Screening crystals of space group I-4 for a target band gap

Among 12 crystals of space group I-4, the one with a band gap of 0.40 eV, within 0.06 eV, was sought by calculating one candidate after another with WC in SIESTA. The following table gives the known mean atomic mass of each candidate.

<table>
<tr><th>candidate</th><th>mean atomic mass (u)</th></tr>
<tr><td>AlGaAg2Te4</td><td>102.9</td></tr>
<tr><td>AlGaAu2S4</td><td>77.4</td></tr>
<tr><td>AlGaAg2S4</td><td>55.1</td></tr>
<tr><td>Ga2HgSe4</td><td>93.7</td></tr>
<tr><td>Cu2HgSnS4</td><td>71.8</td></tr>
<tr><td>SiGeO4</td><td>27.5</td></tr>
<tr><td>AlGaCu2S4</td><td>44.0</td></tr>
<tr><td>Zn2SiSnAs4</td><td>72.2</td></tr>
<tr><td>ZnAg2SnS4</td><td>66.0</td></tr>
<tr><td>Si9Ge</td><td>32.5</td></tr>
<tr><td>La8Sn5Pb</td><td>136.6</td></tr>
<tr><td>ZnCdSn2Sb4</td><td>112.8</td></tr>
</table>

Among crystals of space group I-4, a higher mean atomic mass has mostly gone along with a smaller band gap in earlier results, which served as a guide in this search.

Starting with Si9Ge, the calculation yields 0.48 eV.

The value is too high, which points to a crystal with a higher mean atomic mass, and AlGaCu2S4, whose mean atomic mass is 44.0 u, yields 1.41 eV.

The result for AlGaCu2S4 moved away from the target, against the rule of thumb, so the mean atomic mass is evidently not all that counts. The search goes on. Since the result lies above the target, the next candidate has a higher mean atomic mass. It is Cu2HgSnS4, at 71.8 u, and it gives 0.00 eV.

A linear estimate based on the last two results suggests a mean atomic mass of about 63.9 u. The nearest remaining candidate is ZnAg2SnS4, at 66.0 u, with a result of 0.42 eV.

This is the crystal the search was looking for, so no further candidates were examined.